Screening crystals that contain tin by mean nearest-neighbour distance

This search looks for a mean nearest-neighbour distance of 2.5620 Å, within 0.0200 Å, among 12 crystals that contain tin, calculating one candidate at a time with PBEsol in the unnamed code.

The candidates and their known mean atomic masses:

```
candidate    structure  mean atomic mass (u)
Ni2CuSn        Heusler                    75
AgSn3            P-6m2                   116
CaCu2Sn2          Cmcm                    81
GeSn2P4         P2_1/m                    62
Li2SnN2          P-3m1                    32
La2Al3Sn          Pmm2                    80
AgAuSn2          P-3m1                   136
Sn4Te3S5           R3m                    85
Ni2Cu3AgSn2         Pm                    82
Ba4Zr3SnO12     P4/mmm                    57
CuAuPdSn2         P3m1                   121
GeSn3              R3m                   107
```

For crystals that contain tin, earlier results show mean atomic mass and mean nearest-neighbour distance mostly rising together. A higher mean atomic mass therefore points to a larger mean nearest-neighbour distance.

The first candidate is CaCu2Sn2, with a mean nearest-neighbour distance of 2.7088 Å. Too high, so the search moves to a lower mean atomic mass and takes GeSn2P4 (62 u), which yields 2.4191 Å. A straight line through the last two results puts the target at a mean atomic mass of about 71 u. Of the remaining candidates, Ni2CuSn comes nearest, at 75 u, and gives 2.5531 Å. This crystal is the one sought, and the search ends.